Which of 17 crystals of space group P3m1 that contain arsenic has a minimum optical phonon frequency of 62.14 cm⁻¹, within 3.00 cm⁻¹? Candidates are calculated one by one with SevenNet-0 in SevenNet. Bulk modulus of the candidates, from earlier calculations:

| candidate | bulk modulus (GPa) |
|---|---|
| TiGaInAs3 | 46 |
| AlInSbAs | 48 |
| GaIn2As2P | 50 |
| TaWMoAs3 | 167 |
| In3SbAsN | 51 |
| AlGaBAs3 | 72 |
| GaInBAs3 | 61 |
| Al4As3P | 74 |
| GaIn3Sb2As2 | 38 |
| Al2GaBAs4 | 67 |
| AlBAsN | 141 |
| GaIn2Sb2As | 39 |
| Ca4As2S | 30 |
| ZnInNiAs | 82 |
| Al3GaSb2As2 | 52 |
| Al2Ga4AsN5 | 110 |
| AlGa2AsP2 | 74 |

For crystals of space group P3m1 that contain arsenic, a higher bulk modulus has mostly gone with a higher minimum optical phonon frequency in earlier results. That trend steers the selection.

Starting with GaInBAs3, the minimum optical phonon frequency comes out as 41.63 cm⁻¹.

This lies below the target. A crystal with a higher bulk modulus is tried next: ZnInNiAs, at 82 GPa. The result is 94.25 cm⁻¹.

A straight line through the last two results puts the target at a bulk modulus of about 69 GPa. Closest remaining: Al2GaBAs4 (67 GPa), giving 51.12 cm⁻¹.

From a linear estimate, the target lies at a bulk modulus of about 71 GPa. AlGaBAs3 has 72 GPa and yields 60.44 cm⁻¹.

This crystal is the one the search was looking for.